We asked at which biaxial strain in its plane the ionisation energy of ZrS2 (single layer) reaches 6.414 eV, to within 0.010 eV, and answered this with PBEsol calculations in Quantum ESPRESSO. Only the settings -1, 0, +1 and +2 % are accessible in these calculations.

Starting at 0 %, we obtain 6.375 eV.

This falls short of the target. A second run, at +1 %, is needed to see which way the value moves, and it gives 6.444 eV. No available setting meets the tolerance. The results for 0 % and +1 %, which are neighbours, bracket the target of 6.414 eV, and of the two, +1 % comes closest with 6.444 eV. Linear interpolation puts the target at about +0.6 %.